# A wanted formation energy among crystals that contain vanadium

One candidate at a time, r2SCAN calculations in VASP give the formation energy of 10 crystals that contain vanadium until one reaches -0.968 eV/atom, within 0.100 eV/atom. Below, the mean nearest-neighbour distance of each candidate, taken from earlier calculations.

```json
[
  {"candidate": "Ti3VO8 (Immm)", "mean nearest-neighbour distance (Å)": 1.936},
  {"candidate": "K6NbVSe8 (R3)", "mean nearest-neighbour distance (Å)": 2.708},
  {"candidate": "Hf2TiVO8 (Pmm2)", "mean nearest-neighbour distance (Å)": 1.963},
  {"candidate": "NbVSn2O8 (Immm)", "mean nearest-neighbour distance (Å)": 1.995},
  {"candidate": "Nb3VWC5 (R3m)", "mean nearest-neighbour distance (Å)": 2.182},
  {"candidate": "V2GeC (P6_3/mmc)", "mean nearest-neighbour distance (Å)": 2.178},
  {"candidate": "V4FeS8 (F-43m)", "mean nearest-neighbour distance (Å)": 2.301},
  {"candidate": "TiVCN (R3m)", "mean nearest-neighbour distance (Å)": 2.085},
  {"candidate": "TiVO3 (R3c)", "mean nearest-neighbour distance (Å)": 1.952},
  {"candidate": "VMoN2 (P3m1)", "mean nearest-neighbour distance (Å)": 2.100}
]
```

In earlier results on crystals that contain vanadium, mean nearest-neighbour distances and formation energies mostly rise together: a larger mean nearest-neighbour distance, a higher formation energy. That guides the choice.

Starting with TiVCN gives -1.230 eV/atom.

Below target, so VMoN2 is chosen for its larger mean nearest-neighbour distance of 2.100 Å. It yields -0.924 eV/atom.

That matches -0.968 eV/atom within the tolerance, so this is the crystal.